The aim here is to find which of 12 crystals that contain indium has a band gap of 0.44 eV within 0.07 eV, calculating the band gap with rSCAN in GPAW for one candidate at a time. Before these calculations, all structures were relaxed with r2SCAN.

The candidates are listed below together with their mean atomic mass, known in advance.

| candidate | mean atomic mass (u) |
|---|---|
| Sc3InO6 (Pm) | 34.6 |
| InCuSeS (Pmm2) | 72.3 |
| Al2GaInSb4 (P-42m) | 90.7 |
| CaIn2Si2 (P4mm) | 65.2 |
| GaInAs2 (P4/mmm) | 83.6 |
| InW (CsCl type) | 149.3 |
| ScInN2 (P4/nmm) | 46.9 |
| AlGaIn2As4 (P-42m) | 78.3 |
| AlGa4InP6 (P3m1) | 50.5 |
| Al2InAsP2 (P3m1) | 50.9 |
| In2Pb (antifluorite) | 145.6 |
| AlIn2AsP2 (P3m1) | 65.6 |

Earlier results for crystals that contain indium show that those with a higher mean atomic mass mostly have a smaller band gap, and this guided the choice of candidates. The search begins with AlGaIn2As4, which gives a band gap of 0.71 eV. To bring the value down, the search moves to a higher mean atomic mass and takes Al2GaInSb4 (90.7 u), which gives 0.60 eV. The value is too high, which points to a crystal with a higher mean atomic mass, and In2Pb, whose mean atomic mass is 145.6 u, yields 0.00 eV. After three runs, the search closes without finding the crystal. The rule that guided it, applied to the values obtained, calls for a mean atomic mass from 90.7 u to 145.6 u, but no remaining candidate has a mean atomic mass in that range. The closest value came from Al2GaInSb4, which gave 0.60 eV.